This section looks for the biaxial strain in the (001) plane at which Cs4CdPb3Br12 (Im-3m) has a density of 4.46 g/cm³. A deviation of 0.01 g/cm³ is allowed. The calculations use r2SCAN in VASP 6.6.1. The set of possible settings is -1.2, 0, +1.2 and +2.4 %, and no others can be run.

The first calculation is at 0 %. The result is 4.64 g/cm³.
So far the result is too high. Since stretching a crystal usually lowers its density, the next setting should be +1.2 %. The run with +1.2 % gives 4.55 g/cm³.
A linear estimate from the last two runs puts the target near +2.4 %. The closest setting I can use is +2.4 %. The result there is 4.46 g/cm³.
The result matches 4.46 g/cm³ within the tolerance. So the search stops after three runs.